### Selecting from crystals that contain barium by maximum zone-centre phonon frequency without LO shift

The question here is which of the 9 crystals that contain barium comes to a maximum zone-centre phonon frequency without LO shift of 1844.04 cm⁻¹, to within 40.00 cm⁻¹. Calculations are done one candidate at a time, with PBEsol in VASP.

Previous calculations supply the mean nearest-neighbour distance of each candidate, shown in the table that follows.

| candidate | structure | mean nearest-neighbour distance (Å) |
|---|---|---|
| BaGaSnH | P3m1 | 2.202 |
| BaC2 | C2/m | 1.820 |
| BaGeO3 | Amm2 | 1.964 |
| BaCuTeF | P4/nmm | 2.636 |
| BaSrTa2O6 | Fm-3m | 2.195 |
| BaZrAl2O6 | P2_1/c | 1.870 |
| BaTaSbO6 | P312 | 2.079 |
| BaMg2 | P6_3/mmc | 3.376 |
| BaSrSn2S6 | Imm2 | 2.640 |

For crystals that contain barium, earlier results link a larger mean nearest-neighbour distance to a lower maximum zone-centre phonon frequency without LO shift in most cases, so candidates were chosen with this in mind.

The search begins with BaTaSbO6, whose maximum zone-centre phonon frequency without LO shift comes out at 719.14 cm⁻¹.

As the result falls short of the target, the next candidate has a smaller mean nearest-neighbour distance. BaZrAl2O6 (1.870 Å) yields 961.38 cm⁻¹.

To bring the value up, a candidate with a smaller mean nearest-neighbour distance is needed. BaC2, whose mean nearest-neighbour distance is 1.820 Å, gives 1851.58 cm⁻¹.

This crystal is therefore the one sought, and the search ends here.